# Finding the biaxial strain in the (110) plane that gives BaTiO3 (cubic perovskite) a chosen mean nearest-neighbour distance

Runs with PBEsol in Quantum ESPRESSO are used to find the biaxial strain in the (110) plane that brings the mean nearest-neighbour distance of BaTiO3 (cubic perovskite) to 2.1564 Å, within 0.0008 Å. The choice is limited to -0.75, 0, +0.75 and +1.5 %, since runs are possible only there.

Starting at 0 %, the value is 2.1540 Å.
+0.75 % comes next and gives 2.1565 Å. It was chosen because the value so far is too low and stretching a crystal usually moves its atoms apart.
This meets the target of 2.1564 Å within the tolerance after two runs.
By interpolation, the value 2.1564 Å itself lies at about +0.720 %.